## Finding the pressure at which MgGa6Ir6 (P6/mmm) reaches a set mean nearest-neighbour distance

This search varies the pressure for MgGa6Ir6 (P6/mmm). The target mean nearest-neighbour distance is 2.516 Å, within 0.003 Å. Each run is a calculation with PBEsol in VASP 6.6.1. The available settings are 0, 4, 8 and 16 GPa. No other setting can be run.

Run 1 is at 0 GPa. It gives 2.548 Å.
Result so far: too high. From physics, pressure usually brings the atoms closer together. The search therefore continues with 8 GPa, which gives 2.517 Å.
The result is close enough to the target. No further run is needed.